Finding a crystal with a chosen minimum direct gap among films with (010) faces

Which of 10 films with (010) faces has a minimum direct gap of 1.755 eV, within 0.070 eV? The minimum direct gap is calculated with PBE in VASP, one candidate at a time.

The mean nearest-neighbour distance of every candidate is known from previous calculations and is tabulated as follows.

| candidate | crystal structure | film | mean nearest-neighbour distance (Å) |
|---|---|---|---|
| HfPbS3(010) | Pnma | 5.7 Å | 2.4719 |
| CaMgC4(010) | Cm | 7.4 Å | 1.6067 |
| ZnCd2Te2S(010) | Cm | 8.8 Å | 2.5098 |
| AlGaIn2As4(010) | Cm | 4.2 Å | 2.4848 |
| CaV2O6(010) | C2/m | 7.3 Å | 1.7643 |
| ZnCdHgS3(010) | Cm | 4.1 Å | 2.3506 |
| Si5SnC2(010) | Cm | 3.6 Å | 1.9509 |
| SiGeO4(010) | Cmmm | 12.4 Å | 1.8114 |
| NbVO5(010) | Cm | 5.6 Å | 1.7372 |
| ZnCdO2(010) | Pmc2_1 | 12.1 Å | 2.0316 |

Within films with (010) faces, earlier data show that crystals with a larger mean nearest-neighbour distance mostly have a smaller minimum direct gap. This is used to direct the search. Starting with ZnCd2Te2S(010), the result is 1.589 eV. The result falls short of the target, so the search turns to a smaller mean nearest-neighbour distance. With HfPbS3(010), whose mean nearest-neighbour distance is 2.4719 Å, the value is 1.773 eV. This matches the target of 1.755 eV within the tolerance, so the search is complete.